At which pressure does the change in volume per atom of NbRu (P4/mmm) come to −3.5 %, within 0.2 %? The following runs with PBEsol in GPAW 26.7.0 settle this. The workflow can run calculations only at 5, 10, 15 and 20 GPa.

At 5 GPa, the first calculation gives −1.9 %.

With the first result too high and the first setting already at the edge of the range, there is only one direction left to search. Running 10 GPa next gives −3.6 %.

With that, the target is reached within the tolerance and the workflow stops.

If one interpolates between the runs, −3.5 % itself falls at about 9.71 GPa.